The density of NbWMo2 (P2/m) as a function of the biaxial strain in the (001) plane

We look for the biaxial strain in the (001) plane that brings the density of NbWMo2 (P2/m) to 11.62 g/cm³, with a tolerance of 0.02 g/cm³. The calculations use PBE as implemented in VASP 6.6.1. We can run calculations at -2, -1, 0, +1 and +2 %, and at no other settings.

A first calculation at 0 % yields 11.88 g/cm³. It is well established that stretching a crystal usually lowers its density. With the current value too high, the sensible next choice is +2 %, and it yields 11.63 g/cm³. This meets the tolerance, and the search ends here, having taken two runs in total.